We look for the pressure that brings the maximum zone-centre phonon frequency without LO shift of LiPbN (P4_2/mmc) to 732.41 cm⁻¹, within 6.00 cm⁻¹, using PET-MAD-S 1.6 calculations in UPET 0.3.1. Runs are possible only at the following settings: 0, 1.5, 3, 4.5 and 6 GPa.

At 6 GPa the first run gives 849.21 cm⁻¹. An extreme setting was tried first, and its value is too high. The search therefore moves to the remaining side, starting with 4.5 GPa, which yields 820.66 cm⁻¹. By a straight line through the last two points, the target lies at about −0.1 GPa. 0 GPa is nearest and gives 730.20 cm⁻¹. The target 732.41 cm⁻¹ is met within the tolerance, and the search ends.